We calculate the formation energy of 15 crystals of space group P3m1 that contain selenium one by one with rev-vdW-DF2 in VASP until one lands within 0.0400 eV/atom of -0.4819 eV/atom.

Each candidate's mean atomic mass is already known and appears below.

```
candidate,mean atomic mass (u)
Bi3Sb3Se4S2,114.4
Ti4Te4SeS3,73.1
Re2TeSe2S,115.0
Ta2MoSe4S2,93.1
GaIn7TeSe7,97.1
TiW3Se3S5,83.0
TaWSe2S2,97.8
PtSeO,96.7
TaWTeSe3,121.6
ZrSn3Se4S4,74.3
Re2Te2SeS,123.1
ZrWTeSe3,106.6
TiTa2Mo2Se10,92.8
W3MoSe3S5,87.1
Ti2NbSe4S2,63.2
```

For crystals of space group P3m1 that contain selenium, earlier results link a higher mean atomic mass to a higher formation energy in most cases, and the search follows this trend.

We start with Ti2NbSe4S2, which gives -1.1598 eV/atom. The result falls short of the target. We move to a higher mean atomic mass and take GaIn7TeSe7 (97.1 u), which yields -0.4496 eV/atom. This crystal satisfies the target of -0.4819 eV/atom within the tolerance, and the search closes after two runs.